For Ba2SrTi3O9 (Cmmm), we searched for the biaxial strain in the (001) plane yielding a strain normal to the plane of 0.734 % within 0.100 %, with each run calculated at the r2SCAN level in VASP. Runs can be carried out only at -2, -1, +1 and +2 %, with no intermediate settings.

A first calculation at -2 % gives a value of 1.462 %. It is known that a crystal that is stretched in a plane usually gets thinner across it. As the value reached so far is too high, the search moves to the side this points to, where -1 % gives 0.708 %.

With this result inside the tolerance, the search stops, having taken two runs in total. An exact value of 0.734 % would correspond, by interpolation, to about -1.03 %.